The task is to identify which of 9 crystals that contain magnesium has a maximum zone-centre phonon frequency without LO shift within 10.00 cm⁻¹ of 420.17 cm⁻¹, calculating the maximum zone-centre phonon frequency without LO shift with PET-MAD-S 1.6 in UPET for one candidate at a time.

The candidates and their bulk moduli, as obtained in earlier calculations, are as follows.

| candidate | bulk modulus (GPa) |
|---|---|
| MgZn5Se3S3 (P3m1) | 64.56 |
| MgO (P4_2/mnm) | 113.82 |
| MgPbAsP (R3m) | 47.30 |
| Mg3GaAs (Pm-3m) | 37.57 |
| Mg2Zn2HgSe5 (I-4m2) | 52.17 |
| Li2MgSn (P6_3/mmc) | 31.79 |
| MgBe4Se4S (Imm2) | 72.37 |
| MgGeO3 (R-3c) | 109.95 |
| Mg2Zn2TeSe3 (Cm) | 49.83 |

The search draws on a trend seen earlier for crystals that contain magnesium: a higher bulk modulus mostly comes with a higher maximum zone-centre phonon frequency without LO shift.

For Li2MgSn, the first candidate, the maximum zone-centre phonon frequency without LO shift comes out at 361.37 cm⁻¹. Below target, so the search moves to Mg3GaAs, with a higher bulk modulus (37.57 GPa), and obtains 417.31 cm⁻¹. With this result the crystal in question is found, after two runs.